Finding the pressure that gives YH2F (P4/mmm) the wanted band gap

This memo records a search for the pressure at which YH2F (P4/mmm) reaches a band gap of 2.79 eV, give or take 0.02 eV. All runs use r2SCAN in Quantum ESPRESSO. Before these calculations, all structures had been relaxed with PBEsol. Runs are available only at 0, 1.5, 3 and 6 GPa.

The first run, at 0 GPa, gives 2.96 eV. The first run was at the end of the setting range, and its value was too high. With only one direction left, I moved to 3 GPa, which gave 2.79 eV. This is close enough to the target of 2.79 eV, and the search ends after two runs.